Calculations with HSE06@PBE in GPAW were used to determine the biaxial strain in the (110) plane at which CsBr (CsCl type) attains a minimum direct gap of 5.69 eV, within 0.02 eV. Structural relaxation had been carried out beforehand with PBEsol. Only the settings -2.4, -1.2, 0, +1.2 and +2.4 % are accessible in the present set of runs.

A first calculation at 0 % results in 5.74 eV.
A second run at -2.4 %, made because the first value was too high and the direction not yet known, yields 5.80 eV.
Linear estimation from the last two results places the target near +2.0 %, so we ran +2.4 %, which yields 5.58 eV.
The runs at 0 % and +2.4 % bracket the target. An intermediate run at +1.2 % gives 5.66 eV.
Linear interpolation between the results for the adjacent settings 0 % and +1.2 % reaches the target of 5.69 eV at about +0.7 %, but no available setting lies there. Both results fall outside the tolerance, and the closer one, 5.66 eV, belongs to +1.2 %.